The goal is a mean nearest-neighbour distance of 1.9608 Å, within 0.0006 Å, for Ti3NbO8 (P2/m), and the setting we vary is the biaxial strain in the (010) plane. All runs use PBEsol in VASP 6.6.1. Because runs can only be done at -1, -0.5, 0, +0.5 and +1 %, the question has to be settled at one of these settings.

At 0 %, the first calculation yields 1.9645 Å.

Our current value is too high. Physics points the way here: stretching a crystal usually moves its atoms apart. Following that, we moved to -1 % and obtained 1.9562 Å.

The linear estimate from the last two runs is about -0.45 %. The closest setting we can use is -0.5 %, which yields 1.9608 Å.

The result is within the tolerance, which completes the search after three runs.